Finding a target minimum direct gap among crystals of space group R3m

Among 10 crystals of space group R3m, we look for a minimum direct gap of 1.351 eV, within 0.040 eV. Calculations with r2SCAN in the unnamed code test the candidates one after another. Earlier calculations give the volume per atom of each candidate. The table lists them.

```
candidate	volume per atom (Å³)
Mg2Zn3Te3Se2	27.817
K2HN	20.524
YSc2AlN4	11.393
Li2HN	8.212
YSc2GaN4	11.662
Al3Ga2Sb2P3	23.731
Al4HgAs4Se	23.929
YSc2InN4	12.489
ZnCd4Te4Se	32.564
MgZn4Te5	29.560
```

Among crystals of space group R3m, a larger volume per atom mostly goes with a smaller minimum direct gap. Earlier results show this. We use it to pick the next candidate. First up: YSc2GaN4, with a minimum direct gap of 1.849 eV. The value is above the target. Next is YSc2InN4, with a larger volume per atom of 12.489 Å³. It gives 1.919 eV. YSc2InN4 did not follow the trend. Its result lies further from the target. Clearly volume per atom is only part of the picture. The search goes on. Next comes K2HN, chosen for its larger volume per atom of 20.524 Å³ because the last result was too high, and it yields 1.328 eV. With 1.328 eV, K2HN meets the target. In total, three runs were made.